Which of 9 crystals that contain potassium has an elastic constant C33 of 54.43 GPa, within a tolerance of 2.00 GPa? To answer this, the elastic constant C33 is computed for each candidate in turn with PBEsol in VASP 6.6.1.

Previous calculations have established the mean nearest-neighbour distance of each candidate, and these values are summarized in the table.

```
candidate         mean nearest-neighbour distance (Å)
KZnP (P6_3/mmc)                                 2.700
KCu3O2 (R-3m)                                   1.947
K2SrC2O6 (R-3m)                                 1.688
KYO2 (R-3m)                                     2.411
K3NaSe2O6 (P-3)                                 2.035
K3NaS2O8 (P-3m1)                                1.806
CsKMgTe2 (P-4m2)                                3.179
K2CdH4 (I4/mmm)                                 2.243
KN3 (P4/mmm)                                    1.623
```

In crystals that contain potassium, a larger mean nearest-neighbour distance has usually been associated with a lower elastic constant C33. This observation, limited to crystals that contain potassium, guides the order in which candidates are examined.

1. The first candidate is K2CdH4, and its elastic constant C33 comes out at 41.18 GPa.
2. Because this value is below the target, the next calculation concerns K3NaSe2O6, whose mean nearest-neighbour distance is smaller, at 2.035 Å. It returns 52.50 GPa.

At 52.50 GPa, the value obtained for K3NaSe2O6 meets the target, and the search concludes after two runs.